# GaInSeS (P-6m2): choice of pressure for a target lattice parameter a

The target is a lattice parameter a of 3.7288 Å for GaInSeS (P-6m2), with a tolerance of 0.0070 Å. The setting varied is pressure. Each run is a MACE-MPA-0+D3(BJ) calculation in MACE. Runs are available only at 0, 2, 4 and 6 GPa.

The first calculation is done at 0 GPa. It gives 3.8305 Å. The last result was too high. The choice of the next setting follows from the fact that pressure usually shortens the lattice parameters. That setting is 4 GPa. It yields 3.7271 Å. 4 GPa gives 3.7271 Å, which matches 3.7288 Å within the tolerance. The search used two runs.